## Finding among crystals that contain tungsten a crystal with a target volume per atom

We searched among 8 crystals that contain tungsten for one with a volume per atom of 15.1 Å³, within 0.2 Å³, calculating the volume per atom of one candidate at a time with PBEsol+D3(BJ)+ATM in GPAW 26.7.0.

The table below listed the candidates with their mean atomic mass, which was known before the search began.

| candidate | structure | mean atomic mass (u) |
|---|---|---|
| TiW | Cmmm | 115.9 |
| WC | WC type | 97.9 |
| WB2 | P6/mmm | 68.5 |
| Co3W | Cu3Au type | 90.2 |
| WMo | Cmmm | 139.9 |
| NbW | Cmmm | 138.4 |
| TaW | Cmmm | 182.4 |
| WSeS | P-3m1 | 98.3 |

Among crystals that contain tungsten, earlier results showed that the volume per atom was mostly larger where the mean atomic mass was higher. The search followed this trend.

The search started with Co3W. Its volume per atom was 11.0 Å³. The value lay below the target, so the search moved to a higher mean atomic mass. For WMo, with 139.9 u, the calculation gave 15.2 Å³. With the value inside the tolerance around the target of 15.1 Å³, this crystal was the answer, found after two runs.